Sought: one of 9 crystals that contain selenium with a band gap of 0.19 eV, within 0.03 eV. Candidates are calculated one at a time with PBE+D4 in CP2K 2026.2. The crystal structures had been relaxed with PBE+D3(BJ) before these calculations.

The candidates and their known mean atomic mass are as follows.

| candidate | mean atomic mass (u) |
|---|---|
| In3Se2S (Cm) | 89 |
| Ga3InSe2S2 (P3m1) | 68 |
| Sb2Te2Se (R3m) | 116 |
| GaSe (P6_3/mmc) | 74 |
| GaIn3Se4 (Cm) | 91 |
| BiSe (zinc blende) | 144 |
| Al2In2Te3Se3 (Pm) | 90 |
| GaInSeS (R3m) | 74 |
| BiSe (NiAs type) | 144 |

Among crystals that contain selenium, those with a higher mean atomic mass have mostly had a smaller band gap in earlier results, and the search uses this. First candidate: BiSe (NiAs type). Its band gap comes out as 0.00 eV. The value lies below the target, so Sb2Te2Se is chosen for its lower mean atomic mass, 116 u. It yields 0.18 eV. The result is within the tolerance. This crystal is the one sought, found after two runs.